Choosing the biaxial strain in the (001) plane that gives LaSe (rock salt) a target Drude plasma energy

The aim is to find the biaxial strain in the (001) plane at which the Drude plasma energy of LaSe (rock salt) reaches 5.52 eV within 0.01 eV. Each run uses PBEsol in VASP. Only the settings 0, +0.5, +1 and +1.5 % are available for calculation.

The search starts at +1.5 %, which gives 5.43 eV. A value that is too low at the end of the range leaves only one direction open. This was the case for the first run. The next run used +0.5 %. The calculation gave 5.52 eV. This result matches the target of 5.52 eV within the tolerance. The search ends here, after two runs.